For Zr2HfO6 (I4/mmm), the goal is a volume per atom of 10.51 Å³ within 0.02 Å³, and PBEsol calculations in VASP are used to find the pressure that achieves it. Only the settings 0, 3, 6 and 12 GPa were available for the calculations, and any answer must be drawn from them.

At 0 GPa, the initial run gives 10.74 Å³. The value so far was too high. Because pressure lowers the volume per atom, the next run used 6 GPa, which gave 10.51 Å³. The result falls within the tolerance, which ends the search after two runs.